Among 9 crystals of space group R3m that contain oxygen, we are looking for a density of 9.47 g/cm³, within 0.30 g/cm³, calculating one candidate after another with PBEsol+U in SIESTA. Here is the mean atomic mass of each candidate, which we already know:

```
candidate,mean atomic mass (u)
TiSnPb2O6,67.70
HfSi3O8,32.56
ZrTiPb2O6,64.95
MgTiO3,24.03
PbTiO3,60.61
Si3SnO8,27.58
HfTiPb2O6,73.68
CaTiO3,27.19
TiSi3O8,21.68
```

For crystals of space group R3m that contain oxygen, past results suggest that a higher density usually comes with a higher mean atomic mass. We pick candidates with that in mind.

First up is Si3SnO8, with a density of 2.30 g/cm³. The result is below the target, so the next pick has a higher mean atomic mass. That is TiSnPb2O6, with 67.70 u, and it gives 8.55 g/cm³. Drawing a straight line through the two latest results, the target should sit at a mean atomic mass of roughly 73.61 u. Among those left, HfTiPb2O6 is nearest at 73.68 u. Its result is 9.31 g/cm³. So this is the crystal we were looking for, and the search ends after three runs.